At which biaxial strain in the (010) plane would the volume per atom of CoMoB (Pnma) come to 10.15 Å³, within 0.01 Å³? We answered this with PET-MAD-S 1.6 runs in UPET. Runs were possible only at -1, -0.5, 0, +0.5 and +1 %.

The first run, at 0 %, gave 10.06 Å³.

+1 % came next and gave 10.19 Å³. It was chosen because the value had been too low and stretching a crystal usually gives it more volume.

Following a straight line through the previous two runs to about +0.69 %, we ran at the nearest setting, +0.5 %, and obtained 10.13 Å³.

The target of 10.15 Å³ fell between the results of two adjacent settings, +0.5 % and +1 %. Neither was within the tolerance, so the search found no setting. The closest result, 10.13 Å³, came from +0.5 %. A linear estimate placed the target near +0.67 %.